This section finds the pressure that gives Ni4GeSn (P-6m2) a volume per atom of 12.310 Å³. The tolerance is 0.020 Å³. AM05 calculations in SIESTA 5.4.2 are used. Runs are possible only at 0, 2.5, 5 and 7.5 GPa.

At 0 GPa, the first run gives 12.606 Å³. So far the value is too high. We know that pressure lowers the volume per atom. The search therefore moves to 2.5 GPa and obtains 12.447 Å³. Drawing a straight line through the last two results gives about 4.7 GPa. At 5 GPa, the nearest setting, the result is 12.298 Å³. The result meets the target of 12.310 Å³ within the tolerance. The search ends after three runs.